### Adjusting strain along [001] under uniaxial stress to reach a target density for LuBi (rock salt)

Which strain along [001] under uniaxial stress gives LuBi (rock salt) a density of 11.15 g/cm³, within 0.01 g/cm³? Each run is a PBEsol calculation in VASP 6.6.1. Runs are limited to -1.5, -1, -0.5 and 0 %.

First run at −1.5 %: 11.20 g/cm³. The last result is too high, and stretching a crystal usually lowers its density. The next run therefore uses −0.5 % and gives 11.10 g/cm³. A straight line through the last two runs reaches the target at about −1.00 %. Nearest available setting: −1 %, giving 11.15 g/cm³. This is within the tolerance, so the search ends.